I looked for the biaxial strain in the (010) plane at which Zn4S3O (Cm) has a mean nearest-neighbour distance of 2.1414 Å, allowing 0.0020 Å either way, using PBEsol in GPAW. Please keep in mind that the runs are restricted to -2.4, -1.2, 0, +1.2 and +2.4 %.

At 0 %, the first calculation gave 2.1502 Å. It is known that stretching a crystal usually moves its atoms apart. As the value was too high, the next run used −2.4 %, and the result was 2.1355 Å. On a straight line through the two latest runs, the target falls at about −1.4 %. The run at −1.2 %, the closest available, gave 2.1420 Å. With this result the target is met within the tolerance, after three runs.